## Finding the pressure that gives ZrTi5 (P-6m2) a wanted volume per atom

The task: find the pressure at which ZrTi5 (P-6m2) has a volume per atom of 17.6 Å³, to within 0.1 Å³. Each run is a PBEsol calculation in VASP. Only the settings 0, 5, 10 and 20 GPa are available for runs.

At 5 GPa, the first result is 16.9 Å³.

The current value is too low. Since pressure lowers the volume per atom, we choose 0 GPa, and the result is 17.6 Å³. That is close enough to 17.6 Å³, so we stop.